Which of 9 crystals that contain copper has a density of 5.61 g/cm³, within 0.20 g/cm³? The density is calculated with PBE in Quantum ESPRESSO for one candidate at a time.

Each candidate's mean atomic mass is known beforehand and appears in the table below.

| candidate | structure | mean atomic mass (u) |
|---|---|---|
| TaCu3Se2S2 | Cmm2 | 74.2 |
| NiCuS2 | P-6m2 | 46.6 |
| Mn6CuPt5 | Pmmm | 114.0 |
| NiCu2Ru | Cm | 71.7 |
| Ni4CuAgSn2 | P4/mmm | 80.5 |
| LaCuO2 | P3m1 | 58.6 |
| MgCuPBr | P4/mmm | 49.7 |
| RbAlCuN2 | P-4m2 | 40.8 |
| ScTi2CuO6 | I-42m | 30.0 |

The choice is guided by earlier results for crystals that contain copper: in these, a higher mean atomic mass mostly comes with a higher density. First comes Ni4CuAgSn2, with a density of 9.46 g/cm³. Next, because the value is too high, comes MgCuPBr, whose mean atomic mass of 49.7 u is lower. Its result is 4.37 g/cm³. A straight line through the last two results puts the target at a mean atomic mass of about 57.2 u. Of those left, LaCuO2 comes nearest (58.6 u), and it gives 5.72 g/cm³. The crystal thus meets the target within the tolerance, and the search ended.